The task is to find the share of Mg replaced by Zn at which MgO (Pm-3n) has a volume per atom of 14.886 Å³. A deviation of 0.020 Å³ is allowed. Each run uses PBE+D3(BJ) in VASP 6.6.1. Only a fixed set of settings is available. These are 0, 16.7, 66.7, 83.3 and 100 %.

At 66.7 %, the first run gives 14.770 Å³. The value falls short of the target. A second run is needed to see the trend. At 83.3 % we get 14.848 Å³.

The step went in the right direction. It was not large enough. At 100 % we get 14.925 Å³. The settings 83.3 % and 100 % sit next to each other, and 14.886 Å³ lies between their results. The tolerance is not met by either. The nearest result is 14.848 Å³, from 83.3 %. A straight line through both results crosses 14.886 Å³ at about 92 %.